Transverse speed of sound among crystals that contain scandium

For 12 crystals that contain scandium, the transverse speed of sound is calculated successively with PBEsol in VASP until one is found with a value of 3.374 km/s, within 0.100 km/s. For each candidate the volume per atom is known from prior calculations, as set out below.

```
candidate   structure  volume per atom (Å³)
ScInO3            R3m                 12.79
Lu2ScAlO6      P4/mmm                 11.02
ScAlO3           P3m1                 11.06
YSc3InN5         Imm2                 12.11
YSc2N3           Immm                 12.26
YScAlInO6          R3                 11.38
YSc2InN4       I4/mmm                 12.40
LuSc2InN4        P2/m                 12.03
Cs2NaScF6       Fm-3m                 16.99
ScAu4            I4/m                 17.21
ScIr3      Cu3Au type                 14.82
Sc3AlN4          Pmmm                 10.55
```

For crystals that contain scandium, the transverse speed of sound has been found in most cases to decrease as the volume per atom increases, which informs the selection of the next candidate.

Starting with YSc2N3, the calculated transverse speed of sound amounts to 5.405 km/s. The value lies above the target. The next candidate is therefore Cs2NaScF6, with a larger volume per atom of 16.99 Å³, and its calculation yields 2.197 km/s. A linear estimate based on the last two calculations gives a volume per atom of approximately 15.25 Å³. The search continues with ScIr3, whose volume per atom of 14.82 Å³ is the nearest available, and obtains 2.711 km/s. As the result is too low, ScInO3 is chosen next, its volume per atom of 12.79 Å³ being smaller. It produces 3.273 km/s. A straight line through the last two results places the target at a volume per atom of about 12.43 Å³. Among the remaining candidates, YSc2InN4 comes nearest, with 12.40 Å³, and gives 4.570 km/s. The search ended without a match. The results obtained and the rule that guided the search indicate that the sought crystal would have a volume per atom between 12.40 Å³ and 12.79 Å³, yet none of the remaining candidates falls within that range. The closest result was that of ScInO3, at 3.273 km/s.